## Finding the shear strain between [11-20] and [1-100] at which TaPI (P-6m2) reaches a set mean nearest-neighbour distance

Calculations with PBE+D3(BJ) in VASP determine at which shear strain between [11-20] and [1-100] the mean nearest-neighbour distance of TaPI (P-6m2) reaches 2.610 Å, to within 0.001 Å. Calculations are available only at 0, +1.5, +3 and +4.5 %.

Starting at 0 %, the value is 2.619 Å. Starting from an end of the range gave a value that was too high. All remaining settings lie on one side, and +3 % is next. The result is 2.610 Å. The value falls within the tolerance, and no further runs are needed.